### Identification of a crystal with a specified bulk modulus among crystals that contain gallium

A crystal with a bulk modulus of 52.9 GPa, within a tolerance of 5.0 GPa, is sought among 14 crystals that contain gallium. Calculations are performed one crystal at a time, with PET-MAD-S 1.6 in UPET 0.3.1.

For each candidate, the mean nearest-neighbour distance has been obtained in earlier calculations. These values are listed here.

```
candidate    structure  mean nearest-neighbour distance (Å)
GaInSb2          P-4m2                                2.717
CaScGaN2           R3m                                2.180
Al2Ga2Sb3As       Fmm2                                2.554
GaGeSn2             Cm                                2.724
Ga2TeSe2        I4_1md                                2.456
AlGa3TlP5          R3m                                2.383
AlGaIn2N4         P3m1                                1.990
Ga5Sb2As2P        Imm2                                2.460
Ga6AsP4N            P1                                2.200
Al3Ga2P4N         Imm2                                2.205
Sc2AlGaS6           Cm                                2.369
ScAlGa2N4        P-42m                                1.944
BaSrVGaO6        F-43m                                2.078
BaGaGeF         P4/nmm                                2.635
```

In earlier results for crystals that contain gallium, the mean nearest-neighbour distance and the bulk modulus mostly move in opposite directions: a larger mean nearest-neighbour distance goes with a lower bulk modulus. This trend is used in selecting the next candidate.

1. The search begins with AlGaIn2N4, giving 164.6 GPa.
2. As the last result is too high, Al2Ga2Sb3As, with a larger mean nearest-neighbour distance (2.554 Å), was calculated next and gave 53.9 GPa.

With this result inside the tolerance, the search among the crystals was concluded after two runs.